# Finding the strain along [110] under uniaxial stress that gives WO3 (ReO3 type) the volume per atom I want

The question is at which strain along [110] under uniaxial stress the volume per atom of WO3 (ReO3 type) reaches 13.67 Å³, within 0.01 Å³, and r2SCAN calculations in VASP are used to find it. The calculations can only be done at -3, -2, -1 and 0 %, not at values in between.

The search begins at 0 %, which gives 13.80 Å³.

Because stretching a crystal usually gives it more volume, a result that is too high points toward −1 %. Running that setting gives 13.76 Å³.

Following a linear estimate based on the last two runs, the target lies near −3.2 %. The nearest available choice, −3 %, gives 13.67 Å³.

That falls within the tolerance, so no further runs are needed.